## Finding the biaxial strain in the (001) plane that gives SiO2 (P4_12_12) a desired minimum direct gap

The question here is at which biaxial strain in the (001) plane the minimum direct gap of SiO2 (P4_12_12) reaches 5.513 eV, within 0.006 eV. Calculations with PBEsol in VASP 6.6.1 are used to answer it. Calculations are available only at the following settings: 0, +1.2, +2.4 and +3.6 %.

Starting at 0 %, the result is 5.552 eV. Starting at the limit of the range, the first run gave too high a value. The remaining settings all lie on one side of it. Of these, +1.2 % comes next. Its run gives 5.511 eV. That is close enough to the target of 5.513 eV, and the search stops.